### A wanted maximum zone-centre phonon frequency without LO shift among crystals of space group C2/m: work so far

I have 10 crystals of space group C2/m to choose from, and I want one with a maximum zone-centre phonon frequency without LO shift of 296 cm⁻¹ within 40 cm⁻¹. I compute the maximum zone-centre phonon frequency without LO shift for one candidate at a time, with rVV10 in the unnamed plane-wave code. Here are the known values of the mean nearest-neighbour distance for the candidates, taken from earlier calculations.

```
candidate   mean nearest-neighbour distance (Å)
BiCl                                       2.88
MnZnBr2Cl2                                 2.56
B2PN                                       1.57
PtSnSe2S2                                  2.53
Zr2TiTe6                                   2.87
C11F7                                      1.34
SbBr3O                                     2.47
TaBr3O                                     2.37
BiI                                        3.14
BiBr                                       2.99
```

I used a trend from earlier results for crystals of space group C2/m. Those with a larger mean nearest-neighbour distance mostly have a lower maximum zone-centre phonon frequency without LO shift.

I started with BiCl. Its maximum zone-centre phonon frequency without LO shift comes out as 216 cm⁻¹. The value is too low. So the next pick is Zr2TiTe6, whose mean nearest-neighbour distance is smaller, at 2.87 Å. It gives 224 cm⁻¹. The value is below the target. I therefore chose MnZnBr2Cl2, with its smaller mean nearest-neighbour distance of 2.56 Å, and got 232 cm⁻¹. Since the result is too low, I moved to PtSnSe2S2, whose mean nearest-neighbour distance is smaller at 2.53 Å. The result is 297 cm⁻¹. With this result, I have found the crystal I was looking for, after four runs.